### Identifying a crystal with the required density from among crystals of space group P6_3/mmc

The task is to find which of 11 crystals of space group P6_3/mmc has a density of 2.425 g/cm³, to within 0.300 g/cm³. The density is calculated for one candidate at a time with PBE in the unnamed code. For guidance, the mean atomic mass of each candidate, already known, is tabulated below.

```json
[
  {"candidate": "LiBe", "mean atomic mass (u)": 7.98},
  {"candidate": "HgTe", "mean atomic mass (u)": 164.09},
  {"candidate": "InP", "mean atomic mass (u)": 72.90},
  {"candidate": "MgB3", "mean atomic mass (u)": 14.18},
  {"candidate": "CaZrN", "mean atomic mass (u)": 48.44},
  {"candidate": "Nb2W", "mean atomic mass (u)": 123.22},
  {"candidate": "Ag2Rh", "mean atomic mass (u)": 106.22},
  {"candidate": "TiAl", "mean atomic mass (u)": 37.42},
  {"candidate": "PbTe", "mean atomic mass (u)": 167.40},
  {"candidate": "ZnMo3", "mean atomic mass (u)": 88.31},
  {"candidate": "HfO3", "mean atomic mass (u)": 56.62}
]
```

Earlier results for crystals of space group P6_3/mmc show that those with a higher mean atomic mass mostly have a higher density. This guides the choice of candidates.

First candidate: CaZrN, giving a density of 3.759 g/cm³. The value exceeds the target. We therefore moved to TiAl, whose mean atomic mass is lower at 37.42 u, and obtained 2.597 g/cm³. That matches the target of 2.425 g/cm³, so this is the crystal being looked for.